We look for a crystal among 10 crystals that contain carbon whose elastic constant C44 is 168.16 GPa, to within 7.00 GPa. Each candidate is calculated separately with PET-MAD-S 1.6, using UPET 0.3.1.

The following table gives, for each candidate, the formation energy as found in earlier calculations.

```
candidate   structure  formation energy (eV/atom)
Hf3Mo3C2N4       P3m1                       -0.77
Nb2W2CN          P4mm                       -0.61
ZnCN2            R-3m                       -0.17
WMoC              R3m                       -0.07
Zr3CN             R-3                       -1.26
BaPd2SeC         P4mm                       -0.27
Ta2Nb3C5        P-6m2                       -0.33
Hf2Mo2C3N         R3m                       -0.72
Ta5MoC6         P-3m1                       -0.60
NbMoC2         P4/mmm                       -0.28
```

The choice is guided by earlier results for crystals that contain carbon. In those, crystals with a higher formation energy mostly show a lower elastic constant C44. We start with Ta2Nb3C5 and obtain an elastic constant C44 of 23.90 GPa. The value falls short of the target. A candidate with a lower formation energy is Hf3Mo3C2N4 (-0.77 eV/atom), and its result is 181.98 GPa. A straight line through the two latest points gives a formation energy of about -0.73 eV/atom. The nearest candidate left is Hf2Mo2C3N (-0.72 eV/atom), which gives 159.00 GPa. At this point the protocol stops. The rule we followed, together with the results collected so far, places the formation energy of the wanted crystal between -0.77 eV/atom and -0.72 eV/atom. No candidate that remains untried has a formation energy in that interval. The nearest value we obtained was 159.00 GPa, for Hf2Mo2C3N.